Which of 9 crystals that contain chlorine has an effective hole mass of 3.8 mₑ, within 0.1 mₑ? The effective hole mass is calculated with PBE in CP2K for one candidate at a time. The geometries had been optimized with rev-vdW-DF2 prior to the calculations reported here. The following table reports the band gap of each candidate from earlier calculations.

\begin{tabular}{lr}
\hline
candidate & band gap (eV) \\
\hline
In2PCl (P-6m2) & 0.643 \\
TiCdCl6 (R-3m) & 1.833 \\
Ni2BrCl3 (C2/m) & 0.891 \\
Co2I3Cl3 (Amm2) & 0.570 \\
Al2PCl (P-6m2) & 0.787 \\
HfCdCl6 (R-3m) & 3.774 \\
Cr2I3Cl3 (Amm2) & 0.919 \\
AgSbNCl (R3m) & 0.359 \\
LaAgNCl (R3m) & 1.584 \\
\hline
\end{tabular}

For crystals that contain chlorine, earlier results indicate that the band gap and the effective hole mass mostly rise together: a larger band gap tends to accompany a larger effective hole mass. The choice of candidates follows this.

The calculation for Ni2BrCl3, taken first, yields 1.0 mₑ. This result is too low, so the next candidate has a larger band gap: HfCdCl6, with 3.774 eV. It gives 3.8 mₑ. With this result the search for a crystal matching 3.8 mₑ is complete.